### Which of the crystals of space group C2 has the wanted effective hole mass?

This section looks for a crystal among 12 crystals of space group C2 whose effective hole mass is 2.015 mₑ, give or take 0.100 mₑ. Candidates are calculated one by one with LDA in VASP. Earlier calculations give the band gap of each candidate, as listed below.

| candidate | band gap (eV) |
|---|---|
| Si2CO6 | 6.3 |
| Sc2AlGaIn2N6 | 2.2 |
| Si3GeO8 | 4.8 |
| Zn2Cd4Te4SeS | 0.5 |
| V2CdHgO7 | 1.9 |
| BaSr2Zn3O6 | 2.3 |
| ScInSi2O7 | 3.7 |
| Si2SnO6 | 3.4 |
| V4WMoO16 | 0.5 |
| Mg5CdTe6 | 0.3 |
| Li2In2Se3S | 1.7 |
| AlGaP2O8 | 5.0 |

Among crystals of space group C2, earlier results indicate that the band gap and the effective hole mass tend to rise together. This is used to guide the choice.

Starting with Si2CO6, the calculation gives 2.801 mₑ. The last result is too high, which points to a crystal with a smaller band gap. For Si3GeO8, with 4.8 eV, we get 2.342 mₑ. A straight line through the last two results puts the target at a band gap of about 3.7 eV. Of the remaining candidates, ScInSi2O7 (3.7 eV) comes closest, and it gives 2.165 mₑ. A linear estimate from the last two results points to a band gap near 2.8 eV. The nearest remaining candidate is BaSr2Zn3O6, at 2.3 eV, which yields 2.057 mₑ. That makes it the crystal the search was after, and it ends after four runs.